At what pressure does the mean nearest-neighbour distance of TiSi (Cmmm) reach 2.6123 Å, to within 0.0010 Å? We answer this with calculations using PBE in ABINIT. Only the settings 0, 2.5, 5 and 7.5 GPa are open to calculation, and no values in between can be tried.

At 5 GPa, the starting point, the result is 2.6221 Å. So far the value is too high. Physics gives a clear hint here: pressure usually brings the atoms closer together. Following that hint, we move to 7.5 GPa and obtain 2.6129 Å. We have our answer: 7.5 GPa, giving 2.6129 Å. It took two runs to get there.